I search for the biaxial strain in the (0001) plane that brings the volume per atom of ZnCu (R-3m) to 12.74 Å³ ± 0.02 Å³, calculating with PBEsol in the unnamed plane-wave code. Runs are available at 0, +0.75, +1.5 and +2.25 % and at no other settings.

The first run, at 0 %, gives 12.35 Å³. The value so far is too low. Since stretching a crystal usually gives it more volume, I moved to +1.5 %, which gives 12.61 Å³. A linear estimate from the two latest runs gives about +2.25 %. The closest setting I can use is +2.25 %. It gives 12.74 Å³. That is within the tolerance, so the search ends here.